The question is which pressure gives SrTiO3 (cubic perovskite) a mean nearest-neighbour distance of 2.0774 Å, allowing a deviation of 0.0030 Å. I answer it with VASP 6.6.1, at the PBEsol level. For this question I am restricted to runs at 0, 5, 10 and 20 GPa.

A first calculation at 0 GPa yields 2.1093 Å. So far the result is too high. It is known that pressure usually brings the atoms closer together. This points me to 10 GPa, and that run gives 2.0754 Å. This result lies close enough to 2.0774 Å, and the search ends after two runs. If I interpolate between the runs, exactly 2.0774 Å falls at roughly 9.41 GPa.